The task is to find, among 10 crystals of space group I-42m, one with a formation energy of −1.5048 eV/atom within 0.0600 eV/atom. Candidates are calculated one after another using mBEEF in VASP.

Earlier calculations have already provided the volume per atom for all the candidates, which are listed here.

| candidate | volume per atom (Å³) |
|---|---|
| MgCu2SiS4 | 18.691 |
| ZrSn3O8 | 11.508 |
| Al4SeCN2 | 13.021 |
| BaNa2SiS4 | 24.914 |
| GaAgHg2Te4 | 32.590 |
| BaNa2SiSe4 | 28.481 |
| BaNa2SiTe4 | 35.975 |
| SrCaTi2O6 | 11.666 |
| MgCd2HgS4 | 25.022 |
| Al4CN2O | 10.702 |

Previous work on crystals of space group I-42m shows that a larger volume per atom mostly comes with a higher formation energy, which gives us a sensible order in which to try the candidates. The search begins with Al4SeCN2, for which the result is −0.8910 eV/atom. The value lies above the target, and the next choice is therefore Al4CN2O, with a smaller volume per atom of 10.702 Å³. Its result is −1.5378 eV/atom. As this falls within the tolerance, the search ends with this crystal, after two runs in total.